Goal: a lattice parameter a of 5.7190 Å for AlP (zinc blende), within 0.0200 Å, by tuning the share of Al replaced by In. Calculations: WC in Quantum ESPRESSO. I can only run the calculations at 0, 25, 50, 75 and 100 %.

First setting tried: 100 %. Result: 5.8794 Å. My starting point was already at the end of the range, and the result there was too high. That leaves only one direction to go, so the next run was 75 %, which gave 5.7717 Å. Right direction, not far enough. Next is 50 %, further on, which gives 5.6676 Å. Neither 50 % nor 75 % gets within tolerance of the target, although 5.7190 Å lies between their results and they are adjacent settings. I note 50 % as the closest, with 5.6676 Å. A straight line through both results crosses 5.7190 Å at about 62 %.